Identifying, among crystals of space group Cm, a crystal with a given band gap

Among 12 crystals of space group Cm, a crystal with a band gap of 0.9 eV, within 0.1 eV, was sought by calculating the band gap of one candidate after another with r2SCAN in GPAW. All calculations start from geometries that had been relaxed with PBEsol.

The following table lists the candidates with their previously known mean atomic masses.

| candidate | mean atomic mass (u) |
|---|---|
| Al5GaAs4P2 | 47.2 |
| Al3InSbAs3 | 67.8 |
| Ga3In3Sb2P4 | 76.8 |
| Si5Ge3 | 44.8 |
| GaSb11 | 117.4 |
| Ge3SnSe4 | 81.6 |
| GeSn3Te2Se2 | 105.2 |
| TaVCdO6 | 48.9 |
| Ga5In2Sb5As2 | 95.5 |
| Al5InAs6 | 58.3 |
| Zn6Te5Se | 92.4 |
| AlGa7Sb3As5 | 78.4 |

Earlier results for crystals of space group Cm show that those with a higher mean atomic mass mostly have a smaller band gap, and this trend guided the choice.

For AlGa7Sb3As5, the first crystal calculated, the band gap is 0.3 eV. Since the value falls short of the target, the next candidate is Al5InAs6, whose mean atomic mass is lower at 58.3 u. Its result is 1.8 eV. According to a linear estimate, the target corresponds to a mean atomic mass of about 70.4 u. The candidate closest to this among those left is Al3InSbAs3 (67.8 u), with a result of 1.3 eV. A straight line through the last two results puts the target at a mean atomic mass of about 75.4 u. Of the remaining candidates, Ga3In3Sb2P4 comes closest with 76.8 u, and it gives 0.6 eV. The search ended without a match. Taken together, the results and the rule that guided the search place the sought crystal at a mean atomic mass between 67.8 u and 76.8 u, yet none of the remaining candidates falls within that interval. The closest value obtained was that of Ga3In3Sb2P4, at 0.6 eV.